Question: at which pressure does the lattice parameter a of SiGe2Pb3 (P3m1) reach 4.500 Å, within 0.002 Å? Calculations with PET-OMat-S in UPET 0.3.1 are used to answer it. Runs are available only at 0, 0.5, 1 and 1.5 GPa.

Starting at 0 GPa yields 4.515 Å.

The value so far is too high. Since pressure usually shortens the lattice parameters, the next run moves to 1 GPa, which gives 4.485 Å.

From the last two points, a linear estimate places the target at about 0.50 GPa. The run at 0.5 GPa, the closest setting, returns 4.500 Å.

Since this is within tolerance, the search ends after three runs.